Strain along [1-100] under uniaxial stress needed to reach a target volume per atom in CuIr (WC type)

For CuIr (WC type), the question is which strain along [1-100] under uniaxial stress gives a volume per atom of 13.15 Å³, within 0.01 Å³. Calculations with PET-MAD-S 1.6, run in UPET 0.3.1, are used to answer it. For this question, results exist at -2.25, -1.5, -0.75 and 0 % only.

A first calculation at 0 % yields 13.19 Å³. The value so far is too high. Since stretching a crystal usually gives it more volume, the next setting to try is -1.5 %, which gives 13.12 Å³.

A linear estimate from the last two results puts the target near -0.86 %. We run the closest available setting, -0.75 %, and obtain 13.15 Å³. This meets the target within the tolerance, and the search stops after three runs.

Each run mentioned above appears in the table below, listed in the order of execution.

| strain (%) | volume per atom (Å³) |
|---|---|
| 0 | 13.19 |
| -1.5 | 13.12 |
| -0.75 | 13.15 |